## Search for the biaxial strain in the (11-20) plane at which GaIn3AsN3 (P3m1) reaches a set density

I want to find the biaxial strain in the (11-20) plane at which GaIn3AsN3 (P3m1) has a density of 6.378 g/cm³, within 0.009 g/cm³. For this, I run PBEsol calculations in the unnamed code. My calculations are restricted to the settings -1, 0, +1 and +2 %, so I cannot evaluate any value in between.

At 0 %, the first calculation yields 6.496 g/cm³. So far the value is too high. It is known that stretching a crystal usually lowers its density. I therefore choose +2 % as the next setting and obtain 6.374 g/cm³. That meets the target of 6.378 g/cm³ within the tolerance, and the search ends after two runs.